Our target is a density of 13.46 g/cm³ for Hf2N (rutile), with a tolerance of 0.03 g/cm³. The setting we vary is the biaxial strain in the (001) plane, and each run uses PBEsol in VASP. In this workflow the setting can take the values -1, 0, +1 and +2 % and nothing in between.

The first run, at 0 %, gives 13.68 g/cm³. So far the result is too high, and stretching a crystal usually lowers its density. The search therefore moves to +1 %, on the side that corrects this, and obtains 13.48 g/cm³. This meets the target within the tolerance, and the search is complete after two runs.